Goal: a band gap of 3.664 eV (tolerance 0.010 eV) for AlGaO3 (R-3), by adjusting the strain along [0001] under uniaxial stress. Method: PBE in VASP. My runs are restricted to a fixed set of settings, namely -1.2, 0, +1.2 and +2.4 %.

The first run, at 0 %, gave 3.739 eV. The value is above the target. To find the direction, I tried +1.2 %, which gave 3.664 eV. The result lies within the tolerance of the target, so no further runs are needed.